### Searching crystals of space group P3m1 for a target minimum optical phonon frequency

This entry identifies which of 12 crystals of space group P3m1 has a minimum optical phonon frequency of 106.38 cm⁻¹, within 0.80 cm⁻¹. It calculates the minimum optical phonon frequency for one candidate at a time with PET-OMat-S+D3(BJ) in UPET.

Earlier calculations give the bulk modulus of each candidate, as the following table lists.

| candidate | bulk modulus (GPa) |
|---|---|
| Al2GaIn3P6 | 73.5 |
| BeCd2Te2Se | 47.7 |
| Zn3HgSe4 | 57.1 |
| Ga2Tl2Se3S | 28.0 |
| ZrVSnS6 | 39.5 |
| W2Mo2Te3Se5 | 54.5 |
| Ga5InSb3As3 | 54.8 |
| GaIn5P6 | 67.3 |
| YScInN3 | 176.3 |
| Zr2SeS3 | 40.3 |
| Zr3SnSe7S | 38.5 |
| In4SeS3 | 30.4 |

For crystals of space group P3m1, earlier results link a higher bulk modulus to a higher minimum optical phonon frequency in most cases. The choice of the next candidate follows this trend. A calculation for W2Mo2Te3Se5, the first candidate, gives a minimum optical phonon frequency of 14.79 cm⁻¹. That is too low, so the next candidate has a higher bulk modulus: Al2GaIn3P6, with a bulk modulus of 73.5 GPa. It gives 37.54 cm⁻¹. Since the value lies below the target, the search picks YScInN3, whose bulk modulus of 176.3 GPa is higher. It gives 106.47 cm⁻¹. This crystal meets the target of 106.38 cm⁻¹, so no further candidate follows.